# A search among crystals of space group Imm2 for a given minimum direct gap

We look among 12 crystals of space group Imm2 for one with a minimum direct gap of 0.93 eV, within 0.06 eV. The minimum direct gap is calculated for one candidate at a time, with r2SCAN in VASP 6.6.1. All geometries had been optimized with PBE before this work. We already know the mean atomic mass of all candidates. The table shows it.

```
candidate    mean atomic mass (u)
Al2B3PN4                       17
SiGeSn2O8                      39
AlGa2In2Sb5                   100
Ga3In2AsP4                     64
Al3AsP2                        36
PtSnSe2S2                      89
Zn5TeSe3S                      72
Cd3Te2Se                      112
SiGe5                          65
SrAl2SnO6                      36
YSc2In2N5                      48
AlGa4SbAs4                     73
```

This trend holds for crystals of space group Imm2 in earlier results: a higher mean atomic mass mostly means a smaller minimum direct gap. It guides the next choice. A first calculation, for Al2B3PN4, gives 1.39 eV. This is too high, so a crystal with a higher mean atomic mass is next: SiGeSn2O8, with 39 u. It gives 2.01 eV. The value for SiGeSn2O8 moved away from the target. Thus mean atomic mass is not the only factor. We go on. Since the value is too high, we try PtSnSe2S2. Its mean atomic mass of 89 u is higher. The result is 0.93 eV. The tolerance is met. The search is complete after three runs.